### Finding a set minimum direct gap among crystals that contain germanium

Which of 10 crystals that contain germanium has a minimum direct gap of 3.54 eV, within 0.10 eV? Runs with GLLB-SC in GPAW test one candidate at a time. Before these calculations, the structures had been relaxed with PBE. The table gives the known mean atomic mass of each candidate.

\begin{tabular}{lr}
\hline
candidate & mean atomic mass (u) \\
\hline
TiGeO4 (Pmmm) & 30.75 \\
Ge2SeS (Pmm2) & 64.07 \\
ZrSiGeO6 (P2) & 31.99 \\
ZnGeH6 (Imma) & 18.01 \\
Si2GeN4 (Imma) & 26.40 \\
Ge3SnTe2SeS (Pm) & 87.85 \\
Si3GeC2 (C222\_1) & 30.15 \\
Si3Ge3SnC (Cm) & 54.11 \\
SiGe (Cm) & 50.36 \\
SiGeC14 (Imm2) & 16.80 \\
\hline
\end{tabular}

Among crystals that contain germanium, a higher mean atomic mass mostly goes with a smaller minimum direct gap, according to earlier results. We use this to choose the next candidate.

First candidate: TiGeO4. Its minimum direct gap comes out at 3.19 eV. This is too low. The next choice is Si2GeN4, whose mean atomic mass is lower, at 26.40 u. It gives 3.55 eV. This crystal meets the target. The search is complete.